Calculations with RPBE in SIESTA 5.4.2 are used to find the thickness of a film with (010) faces at which the band gap of NbVO5 (Cm) equals 2.100 eV to within 0.030 eV. Structural relaxation had already been done with PBE, and the calculations use those structures. Within this work, runs are possible at 3.7, 5.6, 7.5 and 9.3 Å and at no other settings.

First, 3.7 Å is tried, giving 2.231 eV. A value that is too high at an end of the range leaves just one direction to go. So the search moves to 5.6 Å. This run gives 2.093 eV. Since this result is close enough to the target of 2.100 eV, the search ends.